Tuning the strain normal to the plane of Cd4Te3Se (Cm) through the biaxial strain in the (100) plane

The aim is to find the biaxial strain in the (100) plane at which the strain normal to the plane of Cd4Te3Se (Cm) reaches -0.94 %, within 0.20 %. Calculations with Stillinger-Weber in LAMMPS are used to answer this. Runs can be performed at -2.4, -1.2, +1.2 and +2.4 %, and at no settings in between.

A first calculation at -1.2 % returns 0.84 %.
At this point the result is too high. It is known that a crystal that is stretched in a plane usually gets thinner across it. This points the search toward +1.2 %, where the value is -0.84 %.
That value is close enough to the target of -0.94 %, and no further runs are needed.